The question here is at which biaxial strain in its plane the band gap of Sn4TeSe3 (single layer) reaches 0.667 eV, within 0.010 eV. We answer it with PBEsol calculations in VASP. Only the settings 0, +0.75, +1.5 and +2.25 % were available for the runs.

A first calculation at 0 % gives a value of 0.546 eV. Since the value from the first run is too low and that run already used the end of the range, every remaining candidate lies on one side. The next candidate, +0.75 %, gives 0.623 eV. Drawing a straight line through the two most recent points gives roughly +1.18 % for the target. The closest setting we can use is +1.5 %, and it yields 0.698 eV. No available setting meets the tolerance. The neighbouring settings +0.75 % and +1.5 % give results on either side of the target of 0.667 eV, but neither is close enough. The closer of the two is +1.5 %, at 0.698 eV. A straight line between the two results reaches the target at about +1.19 %.